Goal: among 11 crystals of space group R3m that contain selenium, one with a band gap of 1.986 eV, within 0.050 eV. The band gap is calculated per candidate with LDA in Quantum ESPRESSO 7.5. Before the calculations, each structure was relaxed using PBEsol.

Each candidate's mean atomic mass is already available. The table lists it.

| candidate | mean atomic mass (u) |
|---|---|
| Cd4HgSe5 | 104.5 |
| MgCdSe2 | 73.7 |
| Cd3PbSe4 | 107.5 |
| ZnPbTeSe | 119.8 |
| ZnCdSe2 | 83.9 |
| Cd4TeSeS2 | 90.0 |
| ZnSnTeSe | 97.7 |
| Rb2SeI3Cl3 | 81.9 |
| Zn2SeS | 60.4 |
| ZnBe3Se4 | 51.0 |
| Cd4HgSe2S3 | 90.4 |

Earlier results for crystals of space group R3m that contain selenium show that those with a higher mean atomic mass mostly have a smaller band gap. This guides the choice of the next candidate.

For Cd4HgSe2S3, the first candidate, the calculation gives 0.000 eV. We need a higher value and therefore a lower mean atomic mass. The next candidate, Zn2SeS (60.4 u), yields 1.286 eV. The result falls short of the target. We pick a crystal with a lower mean atomic mass, ZnBe3Se4 at 51.0 u, and obtain 2.018 eV. This crystal meets the target of 1.986 eV, and the search stops here.